Finding the strain along [11-20] under uniaxial stress that gives AlBPN (P3m1) the wanted band gap

My target is a band gap of 1.566 eV for AlBPN (P3m1), with a tolerance of 0.001 eV. I vary the strain along [11-20] under uniaxial stress and calculate each setting with rSCAN in GPAW 26.7.0. The crystal structures used here had already been relaxed with PBEsol before I ran these calculations. For this question I am limited to the settings -1, -0.5, 0, +0.5 and +1 %, and I cannot place runs between them.

I started at 0 %, which gives 1.563 eV. The value is below the target, and with a single point I cannot tell which way to move. I tried -1 % next and got 1.430 eV. Since the result moved away from the target, I reversed direction to +1 %. There the value is 1.570 eV. With the target bracketed by 0 % and +1 %, I chose +0.5 % between them. The result is 1.566 eV. This meets the target within the tolerance, so I concluded the search after four runs.